Which strain along [001] under uniaxial stress gives Li4Mg2SiSn (Cmm2) the wanted volume per atom

The task is to find the strain along [001] under uniaxial stress at which Li4Mg2SiSn (Cmm2) has a volume per atom of 17.43 Å³, to within 0.01 Å³. The calculations use PBEsol in VASP. Only the settings -1, 0, +1 and +2 % are available for runs.

We start at 0 % and obtain 17.30 Å³. So far the result is too low. We know that stretching a crystal usually gives it more volume. This points to +2 % as the next setting, which gives 17.43 Å³. This falls within the tolerance. The search is complete after two runs.